**Effective electron mass among crystals that contain zirconium**

We looked for a crystal among 9 crystals that contain zirconium whose effective electron mass is 0.48 mₑ, with a tolerance of 0.01 mₑ. Each candidate was calculated in turn with PBE in GPAW.

From earlier calculations we already know the band gap for every candidate. These values are shown here:

```
candidate      structure  band gap (eV)
ZrSiO4              Imm2          4.872
ZrSO        half-Heusler          1.159
ZrHfSi8C10            Cm          0.762
ZrHf4GeO12          I222          4.401
Sr2ZrHfO6           I4/m          3.840
ZrGeO4          P2_12_12          2.851
K2ZrZnSe4          F-43m          1.286
NaScZr2O6           Amm2          3.200
Zr2HfTiO8            I-4          3.366
```

Earlier results for crystals that contain zirconium show that those with a larger band gap mostly have a larger effective electron mass. We used this to guide which candidate to try.

For ZrHfSi8C10, our first candidate, we get an effective electron mass of 0.36 mₑ. The result is too low. ZrSO, with a band gap of 1.159 eV, is a candidate with a larger band gap, and it gives 0.48 mₑ. This matches 0.48 mₑ within the tolerance, so the search is over.